Among 12 crystals of space group R-3m, the one sought has a mean nearest-neighbour distance of 2.334 Å, allowing 0.050 Å. Its mean nearest-neighbour distance is obtained candidate by candidate with SevenNet-l3i5+D3(BJ) in SevenNet 0.13.0. The table lists the candidates with their known mean atomic masses.

| candidate | mean atomic mass (u) |
|---|---|
| Sb2Te2Se | 115.54 |
| YAgF4 | 45.46 |
| V2Mo2O11 | 31.32 |
| Rb2Sn2O3 | 65.19 |
| MnBi2Te2Se2 | 126.58 |
| Al4C3 | 20.57 |
| KN3 | 20.28 |
| Li3AgBr4 | 56.04 |
| Ba2PCl | 85.27 |
| Zn2AlGa3O8 | 35.35 |
| CuScO2 | 35.12 |
| Y3InN4 | 54.70 |

The choice is guided by earlier results for crystals of space group R-3m: those with a higher mean atomic mass mostly have a larger mean nearest-neighbour distance. Starting with MnBi2Te2Se2 gives 2.902 Å. With the result too high, Ba2PCl is chosen for its lower mean atomic mass of 85.27 u. It returns 3.216 Å. The rule of thumb fails for Ba2PCl, whose result moved away from the target. The search continues with this in mind, as mean atomic mass is not all that matters. Since the result exceeds the target, KN3 follows, its mean atomic mass being lower at 20.28 u. The result is 1.607 Å. The last two points, taken on a straight line, suggest a mean atomic mass of about 49.64 u. The best remaining match is YAgF4, with 45.46 u, and its result is 2.293 Å. The search ends here, since this crystal meets the target of 2.334 Å.